## Matching a target density across crystals of two elements

We search 13 crystals of two elements for a density of 6.94 g/cm³ within 0.20 g/cm³, calculating each candidate separately with r2SCAN in the unnamed code. The mean atomic mass is available in advance for every candidate and appears in the table below.

| candidate | structure | mean atomic mass (u) |
|---|---|---|
| Ni3Ge | Cu3Au type | 62 |
| ZnS | P6_3/mmc | 49 |
| Al2Ru | P6/mmm | 52 |
| NbP2 | fluorite | 52 |
| SiN | NiAs type | 21 |
| GaN | P4/mmm | 42 |
| GaP | zinc blende | 50 |
| Bi2Te | I4_1/amd | 182 |
| CuO | WC type | 40 |
| Al2Au | antifluorite | 84 |
| Ti2Co | cubic Laves | 52 |
| SnSe | P4mm | 99 |
| CO2 | I-42d | 15 |

For crystals of two elements, earlier results link a higher mean atomic mass to a higher density in most cases, and the choice of the next candidate follows this trend. First, we calculate SiN and obtain 4.17 g/cm³. Too low, so we choose Al2Au, whose mean atomic mass is higher at 84 u. Its result is 7.69 g/cm³. A linear estimate through the last two results gives a mean atomic mass of about 71 u for the target. Ni3Ge, at 62 u, comes closest among those left and yields 9.36 g/cm³. With Ni3Ge, the value moves away from the target, which shows that the mean atomic mass is not the only factor at work. To bring the value down, the next candidate is CuO, with a lower mean atomic mass of 40 u. It gives 7.10 g/cm³. This is the crystal the search looks for, so the search stops.